This search determines which of 12 crystals that contain cobalt reaches a longitudinal speed of sound of 5.878 km/s within 0.100 km/s. The longitudinal speed of sound is obtained with PET-OMat-S in UPET, for one candidate per run.

Known values of mean atomic mass for all candidates:

\begin{tabular}{lrr}
\hline
candidate & structure & mean atomic mass (u) \\
\hline
Co3Ni2Si10 & I4/mmm & 38.34 \\
Li2CrCoO4 & C2/m & 23.60 \\
HfTiCoSi2 & I-4m2 & 68.29 \\
CoAg2Au & Pmm2 & 117.91 \\
CoNi3Pt4 & P4mm & 126.92 \\
CoNiSiGe & Pmn2\_1 & 54.59 \\
MnCo2Ge & Heusler & 61.36 \\
MnFe2Co & Imm2 & 56.39 \\
Li3Co2NiO6 & C2/m & 24.45 \\
Co3RuSi8 & Cmmm & 41.88 \\
Co3Ir & Cu3Au type & 92.25 \\
Al6Co2Cu3Rh & Cmmm & 47.78 \\
\hline
\end{tabular}

Among crystals that contain cobalt, a higher mean atomic mass has mostly gone with a lower longitudinal speed of sound in earlier results. The next candidate is chosen on this basis.

For Al6Co2Cu3Rh, the first crystal calculated, the longitudinal speed of sound comes out as 5.995 km/s. Above target. Selecting a higher mean atomic mass: CoNiSiGe, mean atomic mass 54.59 u, result 5.914 km/s. This crystal is the one sought, and the search ends.